Finding the thickness of a film with (11-20) faces that gives ScAlN2 (P3m1) a chosen surface energy

For ScAlN2 (P3m1), we search for the thickness of a film with (11-20) faces at which the surface energy equals 1.72 J/m² within 0.01 J/m². All runs use PBEsol in VASP. Runs are possible at 5, 6.7, 8.3 and 10 Å, and at no other setting.

We start at 10 Å and obtain 1.52 J/m². We start at the end of the available settings, and the value comes out too low. The remaining settings all lie on one side, so we take 6.7 Å next and find 1.58 J/m².

The last step went the right way but not far enough, so we go on to 5 Å. It gives 1.71 J/m². That is close enough to the target 1.72 J/m², and the search ends. It takes three runs in total.